## Which of the films with (110) faces has the ionisation energy we want

Which of these 15 films with (110) faces has an ionisation energy of 6.8 eV, within 0.2 eV? We find out by calculating ionisation energy for one candidate after another with PBE in VASP 6.6.1. All structures had already been relaxed with r2SCAN before these calculations.

From earlier calculations we already know the band gap for every candidate. The table lists them.

| candidate | crystal structure | film | band gap (eV) |
|---|---|---|---|
| SnPbO3(110) | Cmcm | 12.4 Å | 1.77 |
| ZrSiO4(110) | I4_1/amd | 7.0 Å | 4.15 |
| YN(110) | rock salt | 10.3 Å | 0.59 |
| Ba2CaMoO6(110) | Fm-3m | 11.8 Å | 2.09 |
| TiO2(110) | P4_2/mnm | 16.2 Å | 1.67 |
| GeO2(110) | rutile | 6.3 Å | 2.05 |
| LiCl(110) | rock salt | 14.3 Å | 5.17 |
| AlCuS2(110) | I-42d | 5.6 Å | 1.14 |
| GaCuS2(110) | I-42d | 11.3 Å | 1.39 |
| K2O(110) | antifluorite | 11.2 Å | 1.07 |
| Cs2NaInCl6(110) | Fm-3m | 14.8 Å | 2.90 |
| InAs(110) | zinc blende | 6.4 Å | 0.50 |
| InN(110) | zinc blende | 14.1 Å | 0.30 |
| SiO2(110) | C222_1 | 4.3 Å | 5.63 |
| CdGeAs2(110) | I-42d | 12.6 Å | 0.67 |

Earlier results for films with (110) faces show that those with a larger band gap mostly have a higher ionisation energy. We can use that to guide the choice.

We start with YN(110), and its ionisation energy comes out at 2.9 eV.

This is too low. A crystal with a larger band gap is next. This is ZrSiO4(110), with a band gap of 4.15 eV. It gives 7.7 eV.

Fitting a straight line through the last two results, we'd want a band gap of roughly 3.48 eV. Cs2NaInCl6(110) comes closest among the rest at 2.90 eV. It gives 6.8 eV.

So the search stops here: this crystal is the one, found after three runs.